**Finding the pressure for a set lattice parameter c in Os (hcp)**

The search varies the pressure until the lattice parameter c of Os (hcp) matches 4.306 Å within 0.001 Å, using CHGNet 0.3.0 in the chgnet package. Runs are possible at 0, 2, 4 and 6 GPa only.

The search begins at 0 GPa, which yields 4.314 Å. The current value is too high. It is known that pressure usually shortens the lattice parameters. This points the search to 4 GPa, and the run there gives 4.309 Å.

A straight line through the last two runs reaches the target at about 6.4 GPa. The nearest available setting is 6 GPa, and it gives 4.306 Å. This lies within the tolerance, so the search stops here.

All runs appear below in the sequence in which they were carried out.

| pressure (GPa) | c (Å) |
|---|---|
| 0 | 4.314 |
| 4 | 4.309 |
| 6 | 4.306 |